Tuning the volume per atom of AlCu6Ge (Pmm2) by biaxial strain in the (100) plane

At which biaxial strain in the (100) plane does the volume per atom of AlCu6Ge (Pmm2) come to 12.36 Å³, within 0.03 Å³? I settle this with PBEsol calculations in the unnamed code. The protocol allows runs at -2, -1, 0, +1 and +2 % and at no other settings.

The first run, at 0 %, gives 12.08 Å³. The last run left the value too low. Given that stretching a crystal usually gives it more volume, the next setting should be +2 %. With it I get 12.38 Å³. With this the target is met, and I close the search after two runs.